This search looked for the pressure that brought the maximum atomic spin moment of FeCoNi6B4 (Amm2) to 2.67 μB, with a tolerance of 0.01 μB, using r2SCAN in VASP. Calculations could be carried out only at 0, 4, 8 and 12 GPa.

At 0 GPa, the first run gave 2.73 μB. A value that was too high came from the first run, which had used the setting at the end of the range. The search therefore continued with 8 GPa on the only side left, and this run gave 2.61 μB. Following a straight line through the last two points, the target was expected at about 4.0 GPa. The next run, at 4 GPa, gave 2.67 μB. This met the tolerance, and no further runs were needed. In total, three runs were made.